### Biaxial strain in the (0001) plane as a control on the volume per atom of Ga3In4As7 (R3m)

Which biaxial strain in the (0001) plane gives Ga3In4As7 (R3m) a volume per atom of 24.7 Å³, within 0.1 Å³, is the question here, and calculations with PBEsol in the unnamed plane-wave code settle it. We restrict the runs to -3, -2, -1 and 0 %, and no intermediate settings are computed.

The first run, at -1 %, gives 25.5 Å³.
The search now has a value that is too high. Because stretching a crystal usually gives it more volume, it turns to -3 %, and this run produces 24.7 Å³.
This meets the target of 24.7 Å³ within the tolerance, so no further runs are needed.